## Adjusting the pressure to set the lattice parameter c of BaSrTi2O6 (P4/mmm)

For BaSrTi2O6 (P4/mmm), the question is which pressure brings the lattice parameter c to 3.920 Å, within 0.002 Å. Runs with rev-vdW-DF2 in VASP settle it. We are restricted to the settings 0, 1.5, 3 and 6 GPa, since these are the only ones for which calculations can be run.

Starting at 0 GPa, we find 3.961 Å. It helps here to recall that pressure usually shortens the lattice parameters. The value obtained so far is too high, so the next run uses 3 GPa, on the side this indicates, and yields 3.939 Å. Drawing a straight line through the last two results, we expect the target at about 5.6 GPa. The closest setting we can use is 6 GPa. It gives 3.919 Å. With this result inside the tolerance, the search is complete. It took three runs.